Matching a desired elastic constant C11 within a set of crystals of space group R3

This section shows how to search a set of 12 crystals of space group R3 for an elastic constant C11 of 208.3 GPa, within 10.0 GPa. The elastic constant C11 of each candidate is calculated in turn with SevenNet-l3i5 in SevenNet.

Earlier calculations have already given the mean nearest-neighbour distance of every candidate. These values are collected in the following table.

```
candidate,mean nearest-neighbour distance (Å)
Lu2ScAlO6,2.02
Co3PtSi4,2.36
Ni8Si7Ge,2.37
Co3RuSi3Ge,2.33
Y3Al4GaO12,1.95
Ti3AlO6,1.95
Mg6Se5S,2.54
Mg2GeSnO6,1.98
FeNi3Si4,2.36
Li2PbTeO6,1.99
Li2NbSbS6,2.42
Li2Nb2S3O3,2.15
```

To choose among the candidates, we can draw on earlier results for crystals of space group R3. In these, crystals with a larger mean nearest-neighbour distance mostly have a lower elastic constant C11. We begin with Ti3AlO6. Its elastic constant C11 comes out as 304.4 GPa. Since the value is too high, the next candidate should have a larger mean nearest-neighbour distance. We take Li2Nb2S3O3 (2.15 Å) and find 24.2 GPa. From a straight line through the last two results we estimate a mean nearest-neighbour distance of about 2.02 Å. The best match among the remaining crystals is Lu2ScAlO6 (2.02 Å), for which we find 299.1 GPa. In summary, the search closes without a result. The results so far and the guiding rule point to a mean nearest-neighbour distance between 2.02 Å and 2.15 Å, but no untried candidate lies in that range. Across three runs, the closest value was 299.1 GPa, obtained for Lu2ScAlO6.